# Identification of a crystal with a given band gap among crystals of three elements

It was to be determined which of 12 crystals of three elements has a band gap of 1.567 eV within 0.060 eV. Candidates were calculated one after the other using SIESTA 5.4.2 at the PBEsol level.

Values of mean nearest-neighbour distance from earlier calculations are collected below for all candidates.

```
candidate         structure  mean nearest-neighbour distance (Å)
TiSi2C3               I-4m2                                1.925
Ca3GeN                Pm-3m                                2.579
LiNbO3     cubic perovskite                                2.130
ZrHfS4               P2_1/m                                2.544
Ga3As2P               I-4m2                                2.426
AlInP2                  R3m                                2.418
CdAgSb         half-Heusler                                2.847
Hf6TaC7                R-3m                                2.281
Mg2GeO4              spinel                                1.885
TiCo2Ni              P4/mmm                                2.507
GaInN2               Pmn2_1                                2.001
Li2AuBi               F-43m                                2.910
```

For crystals of three elements, it was found earlier that the band gap is mostly smaller where the mean nearest-neighbour distance is larger. This trend is used in selecting candidates.

For CdAgSb, calculated first, the result was 0.000 eV. A result below the target was obtained, so LiNbO3 was selected, having a smaller mean nearest-neighbour distance of 2.130 Å. The calculation gave 1.535 eV. This crystal is therefore the one that was sought, and the search is ended.